## Locating a target maximum zone-centre phonon frequency without LO shift within crystals of space group P2/m

PET-MAD-S 1.6 calculations in UPET are used to identify, among 10 crystals of space group P2/m, a crystal whose maximum zone-centre phonon frequency without LO shift equals 531.13 cm⁻¹ within 40.00 cm⁻¹. One candidate is calculated at a time.

The candidates are listed below together with their known mean atomic masses.

| candidate | mean atomic mass (u) |
|---|---|
| WMo7 | 106.9 |
| KSc2AgTe4 | 93.4 |
| Cs5RbCl6 | 80.2 |
| AlAgB4C4 | 22.6 |
| GaAgB4C4 | 26.9 |
| ScVMo2 | 71.9 |
| InAgB4C4 | 31.4 |
| ZrHf5N6 | 89.0 |
| LaScF6 | 37.2 |
| AgMo3 | 98.9 |

Among crystals of space group P2/m, a lower maximum zone-centre phonon frequency without LO shift has mostly been found together with a higher mean atomic mass in earlier work. The selection is guided accordingly.

1. A value of 305.97 cm⁻¹ is obtained for ScVMo2, the first candidate.
2. The value falls short of the target, so a candidate with a lower mean atomic mass is chosen. For InAgB4C4 (31.4 u), 1136.49 cm⁻¹ is obtained.
3. Since this result is too high, a crystal with a higher mean atomic mass is selected next: LaScF6, with 37.2 u, which gives 508.66 cm⁻¹.

This result is within the tolerance, so this crystal was identified as the one sought.